The share of Pt replaced by Pd needed for a chosen lattice parameter b in PtSi (Pnma)

For PtSi (Pnma), which share of Pt replaced by Pd brings the lattice parameter b to 3.4977 Å, within 0.0100 Å? We calculate it with HISS, using the unnamed code. The available runs are at 0, 25, 50, 75 and 100 % only.

Run one, at 100 %: 3.3206 Å.

The first run used a setting at the end of the range. Its result was too low. Only settings on one side remain. The next run uses 75 %. It gives 3.4612 Å.

Right direction, too short a step. At 25 %, further on, we get 3.5344 Å.

A straight line through the last two runs reaches the target at about 50 %. The nearest available setting is 50 %, and it gives 3.5027 Å.

That lands within the tolerance around the target 3.4977 Å, and we stop.